At which pressure does the lattice parameter c of PI5 (P4/nmm) reach 6.387 Å, give or take 0.050 Å? Calculations with r2SCAN+D3(BJ) in VASP can answer that. The choice is limited to the settings that can actually be calculated, namely 0, 2, 4 and 8 GPa.

A first calculation at 0 GPa yields 6.915 Å.

The value so far is too high. Since pressure usually shortens the lattice parameters, the next setting to try is 2 GPa, which gives 6.362 Å.

This meets the target of 6.387 Å within the tolerance, so no further runs are needed. In all, the search took two runs.